**Identifying a crystal with a given lattice parameter a among crystals of space group P-43m**

To determine which of 10 crystals of space group P-43m has a lattice parameter a of 4.656 Å (tolerance 0.060 Å), successive r2SCAN+D3(BJ) calculations were performed in VASP 6.6.1, one candidate at a time.

Below, the candidates are listed together with their previously known mean atomic mass.

| candidate | mean atomic mass (u) |
|---|---|
| Al4SbAs3 | 56.81 |
| Ga3AlN4 | 36.52 |
| Si4GeC3 | 27.63 |
| Sn5C3 | 78.70 |
| BeCu3S4 | 40.99 |
| NaSrIn3P4 | 64.33 |
| SiI4 | 107.14 |
| Al3InN4 | 31.47 |
| Ge5C3 | 49.90 |
| GeI4 | 116.05 |

For crystals of space group P-43m, previous calculations indicate that those with a higher mean atomic mass mostly also have a larger lattice parameter a, and the next candidate was chosen on this basis.

The initial candidate was SiI4, whose lattice parameter a came out at 6.098 Å.

To lower the value, a candidate with a lower mean atomic mass was selected. BeCu3S4, with 40.99 u, gave 5.062 Å.

The result lies above the target. The next candidate, Si4GeC3, has a lower mean atomic mass (27.63 u) and gave 4.649 Å.

As the value lies within the tolerance, this is the crystal sought, found after three runs.